Task: find the biaxial strain in the (111) plane that gave Pd (fcc) an in-plane stress of −2.08 GPa, to within 0.40 GPa. The calculations were done with PET-MAD-S 1.6 in UPET 0.3.1. Runs could be carried out only at -1.5, -0.75, +0.75 and +1.5 %, so the search was restricted to these settings.

We began at +1.5 % and obtained 3.47 GPa.

At this stage the value was too high. It is known that more stretching needs more tensile stress. The search therefore continued with −0.75 %, and the result was −2.08 GPa.

With the result inside the tolerance around the target of −2.08 GPa, the search finished after two runs.